**Locating the pressure at which NbInO4 (P-4m2) attains a given lattice parameter c**

Calculations with MACE-MPA-0 in MACE are used to locate the pressure at which the lattice parameter c of NbInO4 (P-4m2) reaches 5.5581 Å to within 0.0060 Å. Runs are limited to 0, 2, 4 and 6 GPa, and no intermediate settings are available.

At 2 GPa, the starting point, the result is 5.5119 Å. Physically, pressure usually shortens the lattice parameters. As the value so far is too low, the next run was made with 0 GPa, which yields 5.5566 Å. This agrees with the target of 5.5581 Å within the tolerance, and the search ends after two runs.